## Finding the biaxial strain in the (0001) plane that gives VGe2Sb (R3m) a target density

At which biaxial strain in the (0001) plane does the density of VGe2Sb (R3m) reach 6.690 g/cm³, within 0.020 g/cm³? Calculations with PBEsol in VASP 6.6.1 answer this. Calculations are available only at the following settings: 0, +1.2, +2.4 and +3.6 %.

The first run, at 0 %, gives 6.896 g/cm³. So far the result is too high. It is known that stretching a crystal usually lowers its density. The search therefore continues with +1.2 % and obtains 6.791 g/cm³.

From the last two runs, a linear estimate gives about +2.4 %. The closest available setting, +2.4 %, yields 6.684 g/cm³. The search is complete, since the result now meets the target of 6.690 g/cm³ within the tolerance. It used three runs.